I looked for the biaxial strain in the (0001) plane at which the Fermi velocity of CoRh (P3m1) reaches 3.216 ×10⁵ m/s, within 0.020 ×10⁵ m/s, by calculating it with PBEsol in FLEUR MaX-R8.1. Only -2.4, -1.2, 0, +1.2 and +2.4 % can be used as settings.

A first run at 0 % results in 3.023 ×10⁵ m/s. The value is too low. Since one run alone does not indicate the direction, I tried +2.4 % next and obtained 2.823 ×10⁵ m/s. A linear estimate from the last two points gives about -2.3 %, so I chose the nearest available setting, -2.4 %. This yields 3.203 ×10⁵ m/s. That is close enough to the target of 3.216 ×10⁵ m/s, and no further runs were needed.